The runs below seek the strain along [1-100] under uniaxial stress at which BN (P-6m2) has a minimum direct gap of 4.222 eV, within 0.008 eV. All of them were carried out with LDA in SIESTA. The crystal structures used here had already been relaxed with r2SCAN+rVV10 before these calculations were run. Calculations in this data set can be run only at 0, +1, +2 and +3 %, and no intermediate settings are available.

The first run, at +3 %, gives 4.155 eV. The search began at one end of the settings, where the result turned out too low. Only one direction was left open after that, and the following run, at +2 %, gave 4.201 eV.

The previous step was in the right direction but too small. A run further on, at +1 %, returns 4.242 eV. No available setting gives a result within the tolerance of the target. The two neighbouring settings +1 % and +2 % bracket 4.222 eV, and the closer of them, +1 %, gives 4.242 eV. A straight line between their results would reach the target at about +1.5 %.